The question is which share of In replaced by V brings the net spin moment per atom of In2O3 (R-3c) to 0.61 μB, with a tolerance of 0.03 μB. It is answered with HSE06 calculations in VASP. The calculations use geometries relaxed earlier with r2SCAN. The available settings are limited to 25, 50, 75 and 100 %.

A first run at 50 % yields 0.40 μB. The value is too low. A single run gives no direction, so a second run follows at 100 %, giving 0.80 μB. A straight line through the last two runs reaches the target at about 76 %. The nearest available setting is 75 %, which gives 0.60 μB. The value falls inside the tolerance, which ends the search.